Search over strain along [010] under uniaxial stress for a chosen volume per atom of TiAl2CoNi2 (Amm2)

The volume per atom of TiAl2CoNi2 (Amm2) depends on the strain along [010] under uniaxial stress. The aim is a value of 12.521 Å³, within 0.005 Å³. The runs use MACE-MPA-0 in MACE 0.3.16. Calculations are available only at -1.6, -0.8, 0, +0.8 and +1.6 %.

Run 1 is at 0 % and gives 12.559 Å³.

A result that is too high calls for a change of setting. The change is chosen because stretching a crystal usually gives it more volume. −0.8 % is taken next. It yields 12.537 Å³.

The last two runs define a straight line. It meets the target at about −1.38 %. The next run is at −1.6 %, the nearest available setting, and gives 12.522 Å³.

The tolerance is met. The search took three runs in total.